Finding the strain along [0001] under uniaxial stress that gives HfTaO4 (R-3m) the wanted mean nearest-neighbour distance

This part looks for the strain along [0001] under uniaxial stress that gives HfTaO4 (R-3m) a mean nearest-neighbour distance of 2.1456 Å, within 0.0006 Å. All runs use PET-MAD-S 1.6 in UPET. Calculations are only available at the following settings: -1.5, -1, -0.5 and 0 %.

The starting point is 0 %, with a result of 2.1471 Å. With the value too high at this point, the physics helps: stretching a crystal usually moves its atoms apart. Following that, the next setting is −0.5 %, which gave 2.1443 Å. The search ends without a match. Results for −0.5 % and 0 %, two neighbouring settings, fall on either side of 2.1456 Å, and neither is close enough. The nearest is −0.5 %, which gave 2.1443 Å. Interpolating linearly between them gives about −0.27 % for the target.